Which share of Nb replaced by Ta gives Hf2Nb3CN4 (Cm) a density of 12.12 g/cm³, within 0.30 g/cm³? Runs with PBE in SIESTA are used to find it. Runs are available only at 0, 33.3, 66.7 and 100 %.

The first setting is 100 %. It gives 14.10 g/cm³. The starting setting was the most extreme one available. Its value exceeded the target. Settings on the far side do not exist, so the search moved the other way. With 33.3 %, the value is 11.48 g/cm³. The target lies between the results at 33.3 % and 100 %. The next run is at 66.7 %, between them. It gives 12.77 g/cm³. No available setting reaches 12.12 g/cm³ within the tolerance. The bracketing neighbours are 33.3 % and 66.7 %. The closest result is 11.48 g/cm³, from 33.3 %. A straight line through both results crosses the target at roughly 50 %.